**What pressure gives Ti (P6/mmm) the minimum optical phonon frequency we are after**

You wanted to know what pressure brings the minimum optical phonon frequency of Ti (P6/mmm) to 62 cm⁻¹, give or take 1 cm⁻¹. I ran MEAM calculations in LAMMPS 22 Jul 2025 to find out. I should mention that I'm limited to 0, 2, 4 and 8 GPa, and runs at any other setting aren't possible.

Starting at 0 GPa, I obtained 75 cm⁻¹.

The first run used a setting at one end of the range, and its result was too high. That leaves only the settings on one side, so I tried 2 GPa next, which gave 72 cm⁻¹.

Going by a straight line through the two most recent runs, the target should lie near 8.7 GPa. I used the nearest available setting, 8 GPa, which gave 62 cm⁻¹.

That falls within the tolerance, so no further runs were needed.